Strain along [100] under uniaxial stress as a control parameter for the maximum atomic spin moment of Mn2Fe3Co3 (Pmm2)

Calculations with r2SCAN in VASP are used to locate the strain along [100] under uniaxial stress at which Mn2Fe3Co3 (Pmm2) has a maximum atomic spin moment of 2.955 μB, within 0.005 μB. Before these calculations, all structures were relaxed with PBEsol. Calculations are available only at 0, +1.2, +2.4 and +3.6 %.

The search starts at 0 %, where the result is 2.890 μB.
A value that is too low at the extreme setting of the range leaves only one direction open. The search continued with +2.4 % and obtained 2.956 μB.
With this result inside the tolerance, the search is complete.
The runs, interpolated, suggest that exactly 2.955 μB corresponds to about +2.36 %.